**Searching among crystals of three elements for a given transverse speed of sound**

Here we search 8 crystals of three elements for a transverse speed of sound of 3.44 km/s, allowing 0.05 km/s either way. Every calculation is a MACE-MPA-0 run in MACE, made for one candidate before moving on. For each candidate the mean nearest-neighbour distance has been calculated before, and the values are listed in the table.

```
candidate  structure  mean nearest-neighbour distance (Å)
CoNi2Cu4        Imm2                                2.485
GaIn6P7           R3                                2.520
MnFeNi2         C2/m                                2.512
GeSnO4        P2_1/c                                1.934
ZrSnH4          R-3m                                2.083
In3BiO6           R3                                2.185
FeCoNi2         Pmmm                                2.469
B3PN2           Imm2                                1.683
```

We are guided by earlier results for crystals of three elements: within this group, a larger mean nearest-neighbour distance mostly goes with a lower transverse speed of sound.

Starting with MnFeNi2, the calculation gives 3.20 km/s. Since the value is too low, we choose FeCoNi2, with a smaller mean nearest-neighbour distance of 2.469 Å, and obtain 3.43 km/s. This is the crystal we were looking for, so the search ends here.